# Picking a candidate from crystals that contain nitrogen by minimum direct gap

The question is which of 13 crystals that contain nitrogen has a minimum direct gap of 1.774 eV, within 0.200 eV. We calculate the minimum direct gap one candidate at a time with HSEsol in VASP. The geometries were taken as relaxed with r2SCAN, a different method from the one used for these results. Each candidate's mean atomic mass is known beforehand and is listed here.

| candidate | mean atomic mass (u) |
|---|---|
| Sc3AlInN5 (Cm) | 34.7 |
| CN (Pnnm) | 13.0 |
| MgSnN2 (R3m) | 42.8 |
| Y3Sc2Ga3N8 (Cm) | 42.4 |
| Y2ScInN4 (P4mm) | 49.2 |
| Al5BN6 (P3m1) | 19.1 |
| ScAl2Ga2InN6 (Cm) | 36.4 |
| YSc2In2N5 (R3m) | 47.8 |
| Sn3N4 (P6_3/m) | 58.9 |
| CuBiNF (P3m1) | 76.4 |
| ScAl3B4N8 (Pm) | 17.6 |
| ScAl3N4 (Pm-3m) | 22.7 |
| ScAl2InN4 (P4mm) | 33.7 |

Among crystals that contain nitrogen, those with a higher mean atomic mass mostly have a smaller minimum direct gap, judging by earlier results. That shapes which candidate we try.

1. First up is Al5BN6, with a minimum direct gap of 5.525 eV.
2. The result is above target, so a higher mean atomic mass is called for. Sn3N4 has 58.9 u and comes out at 1.307 eV.
3. Linear estimate from the last two results: a mean atomic mass of about 54.5 u. Among the candidates left, Y2ScInN4 is closest (49.2 u) and gives 1.391 eV.
4. We fell short, so the next pick has a lower mean atomic mass. That is MgSnN2, with 42.8 u, giving 0.665 eV.
5. MgSnN2 moved us further from the target, contrary to the rule of thumb. So mean atomic mass alone does not decide it, and we continue. We fell short, so the next pick has a lower mean atomic mass. That is ScAl2InN4, with 33.7 u, giving 1.839 eV.

This crystal fits the requirement, which wraps up the search after five runs.